Finding a chosen longitudinal speed of sound among crystals that contain tellurium

The aim is to find, among 12 crystals that contain tellurium, a crystal whose longitudinal speed of sound is 2.740 km/s, to within 0.080 km/s. Candidates are calculated one after the other using SevenNet-l3i5 in SevenNet. The table below gives the known mean atomic mass for each candidate.

```
candidate          mean atomic mass (u)
Fe2Te3S (Pm)                         88
FeTeS (Pmn2_1)                       72
ZrCrAgTe4 (P2/m)                    109
Mg3CdCo2Te6 (Pm)                     89
Mg5TeSe2S2 (Imm2)                    47
MgTeH2O5 (C2/c)                      26
Ge5Te3SeS (Cm)                       86
Zn4HgTeSe4 (Imm2)                    91
LuTeF (R-3m)                        107
AlGa3TeSeS2 (P1)                     63
Cd5Te2SeS2 (R3m)                     96
CdGe2Te3 (P-3m1)                    107
```

For crystals that contain tellurium, earlier results point to a simple pattern: the mean atomic mass and the longitudinal speed of sound tend to move in opposite directions. A higher mean atomic mass mostly means a lower longitudinal speed of sound, and the choice follows from that.

A first calculation for Fe2Te3S yields a longitudinal speed of sound of 4.242 km/s. Since the result is above the target, a crystal with a higher mean atomic mass comes next. LuTeF, at 107 u, gives 3.374 km/s. To bring the value down, a crystal with a higher mean atomic mass is needed. ZrCrAgTe4, with a mean atomic mass of 109 u, gives 2.738 km/s. This crystal is within the tolerance, and the search is complete.